## Search over biaxial strain in the (0001) plane for a target mean nearest-neighbour distance of Zn2CdHgSe4 (P3m1)

At which biaxial strain in the (0001) plane does the mean nearest-neighbour distance of Zn2CdHgSe4 (P3m1) reach 2.5330 Å, within 0.0009 Å? PBEsol calculations in VASP 6.6.1 answer this. The answer is limited to the computed settings, which are 0, +1, +2 and +3 %.

First run: +1 %, giving 2.5210 Å. The last result is too low. As stretching a crystal usually moves its atoms apart, the next candidate is +2 %, whose run gives 2.5270 Å.

The last two results, joined by a straight line, point to about +3.0 %. At +3 %, the nearest setting, the result is 2.5326 Å. This value is close enough to 2.5330 Å, so no further runs are needed. Total: three runs.